At which biaxial strain in the (0001) plane does the density of Si3C (P3m1) equal 2.607 g/cm³, within 0.008 g/cm³? r2SCAN calculations in VASP 6.6.1 are used to answer this. Runs are available at -1.2, 0, +1.2 and +2.4 % and at no intermediate or further settings.

The first calculation is done at 0 % and gives 2.712 g/cm³. It is known that stretching a crystal usually lowers its density. With the current value too high, this points to +1.2 % as the next setting. The run gave 2.657 g/cm³. A straight line through the last two runs reaches the target at about +2.3 %. The nearest available setting is +2.4 %, which gives 2.604 g/cm³. The result is within the tolerance, which ends the search. In total, three runs were needed.